Finding the share of Hf replaced by Zr that gives CaHfN2 (R-3m) a chosen density

The aim is to find the share of Hf replaced by Zr that brings the density of CaHfN2 (R-3m) to 7.817 g/cm³ within 0.100 g/cm³. We calculate this with r2SCAN in the unnamed plane-wave code. We compute this quantity only at 0, 33.3, 66.7 and 100 %.

The search begins at 33.3 %, which yields 6.899 g/cm³. This is too low, and a single run does not show which way to go, so we add a second run at 100 %, which gives 4.982 g/cm³.

A linear estimate from the last two runs puts the target near 1 %, so we run at 0 %, the closest available setting, and obtain 7.878 g/cm³. We reach the target at 0 %, where the calculation gives 7.878 g/cm³.